Which thickness of a film with (11-20) faces gives Li2HCl (R-3m) a surface energy of 0.42 J/m²? A deviation of up to 0.01 J/m² is accepted. The surface energy is calculated with PBEsol in VASP 6.6.1. The available settings are 5, 8.3, 11.6 and 15 Å. No others can be computed.

Start at 15 Å. This gives 0.31 J/m².

The value from the first run is too low. That run used an extreme setting, so every remaining setting lies on one side. We try 11.6 Å next and get 0.32 J/m².

The direction was right, the step too small. Next is 8.3 Å, which gives 0.35 J/m².

The last step went the right way, but not far enough. We go further, to 5 Å, and get 0.42 J/m².

That is within the tolerance, so no further run is needed. Total: four runs.